## Setting the band gap of MgF2 (rutile) by adjustment of biaxial strain in the (001) plane

This memo describes a search for the biaxial strain in the (001) plane at which MgF2 (rutile) has a band gap of 9.317 eV, with a tolerance of 0.008 eV. The calculations use HSE06@PBE in GPAW. The crystal structures used here had previously been relaxed with PBEsol. Only the following settings can be evaluated: -1, -0.5, 0, +0.5 and +1 %.

The search begins at 0 %, which gives 9.342 eV.

The result lies above the target. To establish the direction, a second run is carried out at +0.5 %, which yields 9.303 eV.

The search ends without a setting that satisfies the tolerance. Between the adjacent settings 0 % and +0.5 % the result crosses 9.317 eV, but neither value is close enough. Of the two, +0.5 % comes closest with 9.303 eV. Interpolating linearly, the target would be reached at about +0.32 %.